At which strain along [110] under uniaxial stress does the volume per atom of Zr2CuAgSi4 (P-4m2) reach 15.755 Å³, within 0.008 Å³? Calculations with PBEsol in VASP 6.6.1 are used to find out. For this, the options are -1, -0.5, 0, +0.5 and +1 %, with nothing outside that list.

The first run, at 0 %, gives 15.832 Å³.

The current value is too high. It is known that stretching a crystal usually gives it more volume, so −0.5 % is the sensible next setting. It gives 15.791 Å³.

Drawing a straight line through the last two results puts the target near −0.94 %. We run the nearest available setting, −1 %, and get 15.751 Å³.

That is within tolerance of the target, so the search stops here after three runs.